We searched 12 bismuth-doped crystals for a change in volume per atom of 2.334 % (tolerance 0.200 %), calculating one candidate after another with r2SCAN in the unnamed code.

From earlier calculations, the candidates have the following distances to the site's neighbours:

<table>
<tr><th>candidate</th><th>crystal structure</th><th>defect</th><th>mean distance to neighbours (Å)</th></tr>
<tr><td>HfO2</td><td>P4_2/nmc</td><td>Bi-doped, cell of 48 atoms</td><td>2.175</td></tr>
<tr><td>Nb2N</td><td>P-31m</td><td>Bi-doped, cell of 27 atoms</td><td>2.477</td></tr>
<tr><td>Si2GeSnC2</td><td>I-4m2</td><td>Bi-doped, cell of 30 atoms</td><td>2.516</td></tr>
<tr><td>Mg2Pd3Si</td><td>R-3m</td><td>Bi-doped, cell of 24 atoms</td><td>2.702</td></tr>
<tr><td>YScSi2O7</td><td>C2</td><td>Bi-doped, cell of 33 atoms</td><td>2.060</td></tr>
<tr><td>Ba2SrPt3Sb3</td><td>R32</td><td>Bi-doped, cell of 36 atoms</td><td>2.741</td></tr>
<tr><td>Cu2O</td><td>Pn-3m</td><td>Bi-doped, cell of 24 atoms</td><td>2.344</td></tr>
<tr><td>CuAgHgSiSe4</td><td>I-4</td><td>Bi-doped, cell of 32 atoms</td><td>2.871</td></tr>
<tr><td>Sb4Te4SeS</td><td>P1</td><td>Bi-doped, cell of 30 atoms</td><td>3.034</td></tr>
<tr><td>Sn2PbTeSe2</td><td>P2_1</td><td>Bi-doped, cell of 24 atoms</td><td>3.225</td></tr>
<tr><td>WN</td><td>WC type</td><td>Bi-doped, cell of 36 atoms</td><td>2.453</td></tr>
<tr><td>GaN</td><td>zinc blende</td><td>Bi-doped, cell of 54 atoms</td><td>2.251</td></tr>
</table>

The choice is guided by earlier results for bismuth-doped crystals: in these, a larger distance to the site's neighbours usually comes with a smaller change in volume per atom.

The first candidate is Bi-doped Sn2PbTeSe2, with a change in volume per atom of 1.185 %.

Too low. A smaller distance to the site's neighbours should help, so Bi-doped Sb4Te4SeS (3.034 Å) comes next, giving -0.867 %.

Bi-doped Sb4Te4SeS does not follow the rule of thumb: its result lies further from the target, so the distance to the site's neighbours alone is not enough. We continued. Since the value falls short, we chose Bi-doped Nb2N, with a smaller distance to the site's neighbours of 2.477 Å, and obtained 2.362 %.

This crystal matches the target of 2.334 %, and the search stops.